# Which biaxial strain in its plane gives the target effective hole mass for Hf2GeSnO6 (single layer)

The question was at which biaxial strain in its plane the effective hole mass of Hf2GeSnO6 (single layer) reached 1.39 mₑ, within 0.01 mₑ. I answered it with calculations using r2SCAN in VASP 6.6.1. Runs were possible at 0, +0.5, +1 and +1.5 % and at no other settings.

I started at +1 %, which gave 1.37 mₑ. This was too low. With only one result I could not tell which way to move, so the second run was at +1.5 %, giving 1.31 mₑ. The last step had gone the wrong way, so the next run was at 0 %, on the other side. It gave 1.49 mₑ. The target lay between the results at 0 % and +1 %, so the next run was at +0.5 %, between the two. It gave 1.42 mₑ. In the end there was no suitable setting. The target of 1.39 mₑ fell between the results of +0.5 % and +1 %, adjacent settings whose values both lay outside the tolerance. The nearer one was +1 %, with 1.37 mₑ, and a linear estimate placed the target near +0.80 %.